# Finding the share of Ga replaced by In that gives Al4Ga3As6P (Cm) the wanted volume per atom

This page tracks a search: what share of Ga replaced by In brings the volume per atom of Al4Ga3As6P (Cm) to 24.0 Å³, to within 0.1 Å³? The calculations use PBE in VASP 6.6.1. Only 0, 33.3, 66.7 and 100 % are available as settings for the runs.

Our first run uses 100 % and returns 25.5 Å³. We begin at the edge of the range and get a value that is too high. This leaves one direction open, so we continue with 66.7 % and obtain 24.7 Å³.

A straight line through the last two runs reaches the target at about 38 %. The nearest available setting is 33.3 %, which gives 24.0 Å³. This lies within the tolerance, so the search stops here after three runs.